We want to know the pressure at which TiSiO4 (I4_1md) has a volume per atom of 9.29 Å³, to within 0.01 Å³. The runs below were done with PBE in VASP. Results can be looked up for the settings 0, 1.5, 3, 4.5 and 6 GPa, but not for any intermediate setting.

The search begins with a run at 0 GPa. The result is 9.35 Å³. At this point the result is too high. It is known that pressure lowers the volume per atom. The search therefore continues with 3 GPa, and the value becomes 9.23 Å³. A linear estimate from the last two runs puts the target near 1.5 GPa. We use the closest available setting, 1.5 GPa, and get 9.29 Å³. That is close enough to the target of 9.29 Å³, and the search ends after three runs.